The task is to pick, from 11 films with (100) faces, a crystal whose maximum atomic spin moment is 2.697 μB, give or take 0.080 μB. Each candidate is calculated in turn with LDA, using VASP 6.6.1.

Earlier calculations give us the density of states near the Fermi level of every candidate. These values are collected in the following table.

| candidate | crystal structure | film | DOS within 0.2 eV of the Fermi level (states/eV per atom) |
|---|---|---|---|
| Cr3Fe2(100) | C2/m | 11.4 Å | 1.386 |
| CoNi2Pd3(100) | C2/m | 19.2 Å | 1.355 |
| FeCoNi(100) | – | 12 Å, Co at the surface | 1.508 |
| Fe2CoNi2Pt(100) | – | 12 Å, Pt at the surface | 1.335 |
| CrCoAs(100) | P4/nmm | 7.0 Å | 0.950 |
| Ni5Pd2(100) | C2/m | 12.5 Å | 1.776 |
| Fe2Ni3(100) | C2/m | 7.1 Å | 1.129 |
| Ni6Pt(100) | C2/m | 14.9 Å | 1.738 |
| Fe2CoNi2Rh(100) | – | 12 Å, Rh at the surface | 1.458 |
| V5S2O8(100) | – | 11 Å, S at the surface | 0.711 |
| Ni2Pt(100) | I4/mmm | 5.3 Å | 2.034 |

When we choose among the candidates, a pattern from earlier results helps. In films with (100) faces, those with a higher density of states near the Fermi level mostly have a smaller maximum atomic spin moment.

First we take Fe2CoNi2Rh(100), for which the maximum atomic spin moment is 1.718 μB. Too low. So the next pick has a lower density of states near the Fermi level. CrCoAs(100), with 0.950 states/eV per atom, gives 2.702 μB. Because this result is within the tolerance, this crystal is the one we were looking for.